The aim is to find which of 9 crystals of space group P-3m1 has a Young's modulus of 35.5 GPa, within 8.0 GPa, calculating one candidate at a time with PET-OMat-S in UPET. From earlier calculations, mean nearest-neighbour distance is already known for each candidate:

| candidate | mean nearest-neighbour distance (Å) |
|---|---|
| Co6AgIr | 2.4833 |
| Ni3Pd | 2.5163 |
| Ti3Al2Mo | 2.7037 |
| Ti2RuC2N | 2.1391 |
| NiMoP2 | 2.3384 |
| La2Zn3Ni2Pd2Ge3 | 2.6984 |
| Fe3Co4Ni2Sn3 | 2.5700 |
| InCuSn2 | 2.7813 |
| KIrS2 | 2.6122 |

For crystals of space group P-3m1, earlier results indicate that Young's modulus mostly falls where mean nearest-neighbour distance is larger. The search uses this to pick candidates.

1. Starting with Co6AgIr, the calculation gives 170.5 GPa.
2. Since the result is too high, InCuSn2 is chosen next for its larger mean nearest-neighbour distance of 2.7813 Å, and it gives 34.2 GPa.

That matches 35.5 GPa closely enough, so the search stops after two runs.